Among 9 crystals with the zinc-blende structure, we seek one whose mean nearest-neighbour distance equals 2.448 Å within 0.010 Å, evaluating the candidates one after another with SG4 in VASP.

The following table collects the mean atomic mass, which is known in advance for all candidates.

| candidate | mean atomic mass (u) |
|---|---|
| HgSe | 139.78 |
| HgS | 116.33 |
| GaAs | 72.32 |
| ZnTe | 96.49 |
| InSb | 118.29 |
| MgTe | 75.95 |
| AlAs | 50.95 |
| InAs | 94.87 |
| HgTe | 164.09 |

Among crystals with the zinc-blende structure, a higher mean atomic mass has mostly gone with a larger mean nearest-neighbour distance in earlier results, which helped direct the search.

We begin with HgSe, which gives 2.661 Å. Since the result lies above the target, we turn to a crystal with a lower mean atomic mass, namely InAs (94.87 u), which yields 2.634 Å. This is too high, so a crystal with a lower mean atomic mass comes next: AlAs, whose mean atomic mass is 50.95 u. It gives 2.454 Å. Its value matches the target of 2.448 Å within the tolerance, so this crystal is the one the search was looking for.